This section looks for the pressure at which the band gap of YOF (R-3m) is 5.082 eV, within 0.006 eV. All runs use PBE in CP2K 2026.2. Calculations can be carried out only at the following settings: 0, 2.5, 5 and 10 GPa.

At 0 GPa, the first run gives 4.966 eV.

Because the opening run used the extreme setting and fell short of the target, the remaining options all lie on one side of it. Next in line is 5 GPa, with a result of 5.027 eV.

Using a straight line through the last two runs, the estimate is about 9.5 GPa. The nearest setting, 10 GPa, yields 5.079 eV.

That result lies within the tolerance, so the search stops here after three runs.

Below, each run described above appears in the sequence in which it was performed.

```
pressure (GPa)  band gap (eV)
0                       4.966
5                       5.027
10                      5.079
```